The aim here is to find, among 9 crystals of space group Cm, one with a bulk modulus of 39.02 GPa to within 2.00 GPa. Each candidate gets its own MACE-MPA-0+D3(BJ) calculation in MACE, one after the other.

We already have the mean nearest-neighbour distance for all candidates from earlier work, as follows.

```
candidate    mean nearest-neighbour distance (Å)
Al3Ga3SbAs5                                2.465
Hg7Te5S2                                   2.705
Hg7Te5Se2                                  2.764
Al2In3As5                                  2.525
Sb4AsTe4Br                                 2.924
AlIn5P2N4                                  2.147
In3AsPN                                    2.316
In7As2P3N2                                 2.402
Ga3Te2Se                                   2.511
```

We lean on earlier results for crystals of space group Cm, in which a larger mean nearest-neighbour distance mostly goes together with a lower bulk modulus.

1. The search opens with Sb4AsTe4Br. Its bulk modulus is 33.15 GPa.
2. Too low. Going to a smaller mean nearest-neighbour distance, we tried Hg7Te5Se2 (2.764 Å) and got 39.17 GPa.

With that, we have found the crystal we wanted, and no further candidates need checking.